The aim is to find which of 10 crystals that contain oxygen has a band gap of 1.9 eV, within 0.2 eV. The band gap is calculated with PBEsol+D3 in SIESTA 5.4.2, one candidate at a time. Structural relaxation preceded these calculations and was done with PBEsol.

Each candidate's mean atomic mass is already available, as listed below.

| candidate | structure | mean atomic mass (u) |
|---|---|---|
| Cd2As2O7 | C2/m | 44.24 |
| SiO2 | P6_222 | 20.03 |
| SiO2 | Ima2 | 20.03 |
| ZnSiO3 | Imm2 | 28.29 |
| MgCdSn2O6 | R3 | 47.01 |
| SnO2 | P6_222 | 50.24 |
| Li3PO4 | Pnma | 14.47 |
| GaBiO3 | R3c | 65.34 |
| GeO2 | P6_222 | 34.88 |
| GeO2 | P1 | 34.88 |

Earlier results for crystals that contain oxygen show that those with a higher mean atomic mass mostly have a smaller band gap, which guides the choice.

1. The first candidate is SiO2 (P6_222), with a band gap of 5.6 eV.
2. To lower the result, SnO2 is chosen for its higher mean atomic mass of 50.24 u. It gives 1.9 eV.

This crystal satisfies the target within tolerance and is the one sought.